We look among 14 crystals that contain silver for one with an elastic constant C33 of 225.53 GPa, within 6.00 GPa. Each candidate is calculated separately with PBEsol in the unnamed plane-wave code.

Previous calculations have already given the formation energy of all candidates, summarised below.

\begin{tabular}{lr}
\hline
candidate & formation energy (eV/atom) \\
\hline
InCuAg2 (I-4m2) & 0.0073 \\
GaCuAg (P3m1) & 0.0202 \\
Sc2CuAgS4 (I-42m) & -1.1520 \\
AlCd2AgSe4 (I-42m) & -0.5708 \\
ZnCuAgSiS4 (I-4) & -0.5344 \\
Zr4AgAu (P4/mmm) & -0.2802 \\
KMnAgCl6 (P312) & -1.0615 \\
Zn2AlAgS4 (I-42m) & -0.7904 \\
Cu2AgSbSe4 (I-42m) & -0.1222 \\
CuAgSn (R3m) & 0.1566 \\
Al2CuAgTe4 (I-42m) & -0.2755 \\
AlCu2Ag (P-3m1) & -0.0151 \\
Cu2AgRu (I-4m2) & 0.4618 \\
YAgSn (P-62m) & -0.6670 \\
\hline
\end{tabular}

In earlier work on crystals that contain silver, crystals with a higher formation energy mostly had a higher elastic constant C33. We rely on this trend, within crystals that contain silver, to pick the next candidate.

Starting with Zn2AlAgS4, we find an elastic constant C33 of 99.55 GPa. As the value falls short of the target, the next candidate is chosen with a higher formation energy. This is CuAgSn (0.1566 eV/atom), which yields 145.90 GPa. With the value too low, the next choice is Cu2AgRu, which has a higher formation energy of 0.4618 eV/atom and gives 225.38 GPa. That makes it the crystal we set out to find.